Here's the question. We have 9 crystals of space group P3m1. Which one has a bulk modulus of 44.1 GPa, within 1.0 GPa? We calculate the bulk modulus with Stillinger-Weber in LAMMPS, one candidate at a time. Here is what earlier calculations give for the mean nearest-neighbour distance of each candidate.

```
candidate,mean nearest-neighbour distance (Å)
Zn5CdTe3Se3,2.53
Hg6Te2Se3S,2.64
Cd4TeSe3,2.64
Zn3CdSe4,2.47
Zn2CdSe3,2.48
Zn4TeS3,2.38
Cd2SeS,2.55
Cd3Hg3Te5Se,2.75
Zn3Cd2HgS6,2.40
```

For crystals of space group P3m1, a larger mean nearest-neighbour distance mostly goes with a lower bulk modulus. That is what earlier results show. So it guides our choice.

We start with Zn5CdTe3Se3. Its bulk modulus comes out at 67.5 GPa. Above target. Next is Hg6Te2Se3S, whose mean nearest-neighbour distance is larger, at 2.64 Å. We get 49.0 GPa. The value is too high, so we move to a larger mean nearest-neighbour distance. We take Cd3Hg3Te5Se (2.75 Å) and get 44.1 GPa. That is close enough to 44.1 GPa. We are done after three runs.